Finding a target bulk modulus among crystals of space group Cmcm

A bulk modulus of 74 GPa, within 6 GPa, is looked for among 14 crystals of space group Cmcm. Candidates are calculated singly with PBE in the unnamed plane-wave code. Values of volume per atom, known for each candidate from previous calculations, are summarised in the following table.

```
candidate	volume per atom (Å³)
SrAg2Hg	25.4
NaLiH4Cl2O2	13.1
CsYZnTe3	37.6
Mo3B	13.3
Li2Al	16.4
TaAgO3	17.8
Cu2S	16.9
ZnGe2O5	11.2
ZrSi2	16.8
ZrTiGe	18.5
Cu3Se2S	19.0
TaCuO3	16.7
TaPO4	11.3
NbPO4	11.4
```

Earlier results for crystals of space group Cmcm show that those with a larger volume per atom mostly have a lower bulk modulus. This was used to guide the choice of candidates.

ZrSi2 is calculated first, and its bulk modulus comes out as 126 GPa. Since the value is too high, a larger volume per atom is looked for. ZrTiGe (18.5 Å³) is chosen and gives 123 GPa. The value lies above the target, and a candidate with a larger volume per atom is taken: SrAg2Hg (25.4 Å³), which gives 44 GPa. Since the value is too low, a smaller volume per atom is looked for. Cu3Se2S (19.0 Å³) is chosen and gives 71 GPa. This crystal is therefore the one that was sought, and the search ends after four runs.